**Setting the biaxial strain in the (001) plane to reach a target minimum direct gap in Sc2AlInN4 (Pmmm)**

The aim was a minimum direct gap of 0.83 eV for Sc2AlInN4 (Pmmm), within 0.01 eV, by varying the biaxial strain in the (001) plane. Calculations used PBE in Quantum ESPRESSO 7.5. Only -1.5, -0.75, 0, +0.75 and +1.5 % are available as settings for the runs.

We started at 0 %. This gives 0.90 eV. The value exceeds the target. A second run at −0.75 % gives 0.87 eV. From a straight line through the last two results, the target lies at about −1.75 %. At −1.5 %, the closest setting, the value is 0.83 eV. The search stops here, since the result matches 0.83 eV within the tolerance.